The aim is to find the strain along [010] under uniaxial stress at which the density of Fe2CoNiPd2 (Amm2) reaches 9.520 g/cm³, within 0.005 g/cm³. This is determined by calculations with PBE in VASP. The set of admissible settings is restricted to -1.5, 0, +1.5 and +3 %.

Starting at +1.5 %, the value obtained is 9.486 g/cm³. At this stage the result is too low. It is known that stretching a crystal usually lowers its density. The search therefore moves to 0 %, where the calculated value is 9.518 g/cm³. This value agrees with the target of 9.520 g/cm³ within the tolerance, so no further run is required.